At which biaxial strain in the (100) plane does PdRuGe2 (Pmn2_1) reach an in-plane stress of -4.0 GPa, within 0.4 GPa? Runs with PBE in Quantum ESPRESSO answer this. The available settings are -1.5, -0.75, +0.75 and +1.5 %, and no others can be run.

The first calculation, at +1.5 %, returns 4.0 GPa.
As more stretching needs more tensile stress, a value that is too high calls for a step toward +0.75 %. That run gives 2.1 GPa.
A straight line through the last two runs reaches the target near -1.66 %. Nearest available setting -1.5 % gives -4.2 GPa.
Close enough to the target of -4.0 GPa. Search finished.

Runs so far, in the order they were carried out:

| strain (%) | in-plane stress (GPa) |
|---|---|
| 1.5 | 4.0 |
| 0.75 | 2.1 |
| -1.5 | -4.2 |